Among 9 crystals of space group Pmmm, which reaches a volume per atom of 10.674 Å³ to within 0.600 Å³? Calculations with SevenNet at the SevenNet-0 level, one crystal at a time, decide it.

The known mean atomic mass of each candidate:

| candidate | mean atomic mass (u) |
|---|---|
| Cs2CdPbBr3Cl3 | 93 |
| Fe2CoNi4Pd | 64 |
| Ag3Hg3P2 | 123 |
| BaSrTiNbO6 | 46 |
| Fe2Co3Ni3 | 58 |
| MnFeCoPt | 91 |
| MgZnCd2S4 | 55 |
| MnFe2CoNi4 | 58 |
| MgTiB4 | 19 |

For crystals of space group Pmmm, earlier results mostly pair a higher mean atomic mass with a larger volume per atom, and this guides the search.

Starting with Fe2CoNi4Pd, the volume per atom comes out as 11.707 Å³.

Too high. Next is Fe2Co3Ni3, with the lower mean atomic mass of 58 u, giving 10.972 Å³.

At 10.972 Å³, Fe2Co3Ni3 satisfies the target of 10.674 Å³ after two runs.